At which biaxial strain in the (010) plane does the band gap of Cd4PbSe5 (Imm2) come to 1.110 eV, within 0.010 eV? We settle this by calculations with PBE in VASP. Calculations are available only at the following settings: -0.75, 0, +0.75 and +1.5 %.

Starting at 0 %, the result is 1.185 eV.
The value is above the target, but a single run does not show the direction, so we try -0.75 % next and obtain 1.225 eV.
A straight line through the last two runs reaches the target at about +1.41 %. The nearest available setting is +1.5 %, which gives 1.090 eV.
With the target enclosed by the results at 0 % and +1.5 %, we choose +0.75 % between them and obtain 1.139 eV.
Neither +0.75 % nor +1.5 % gives a result within the tolerance, although the target of 1.110 eV lies between their results. Since they are neighbouring settings, there is nothing left to try. We report +1.5 % as the closest, with 1.090 eV, and note that a straight line between the two results reaches the target near +1.19 %.

The following table gathers the runs described in this section, arranged in the order in which they were performed.

| strain (%) | band gap (eV) |
|---|---|
| 0 | 1.185 |
| -0.75 | 1.225 |
| 1.5 | 1.090 |
| 0.75 | 1.139 |